# Hf6CN3 (Pm): adjusting biaxial strain in the (100) plane to reach a chosen in-plane stress

We want to find the biaxial strain in the (100) plane at which the in-plane stress of Hf6CN3 (Pm) reaches -3.49 GPa, within 0.80 GPa. To answer this, we run calculations with PBEsol in VASP 6.6.1. For this question, the available settings are -1.5, -0.75, +0.75 and +1.5 %, and we cannot compute any values in between.

The first run, at +1.5 %, gives 7.06 GPa. The current value is too high, and more stretching needs more tensile stress. The next setting is therefore +0.75 %. It returns 3.67 GPa. Drawing a straight line through the last two results, we place the target at about -0.83 %. At -0.75 %, the nearest setting we can use, the result is -3.94 GPa. The search stops here, with three runs in total, because this value matches -3.49 GPa closely enough.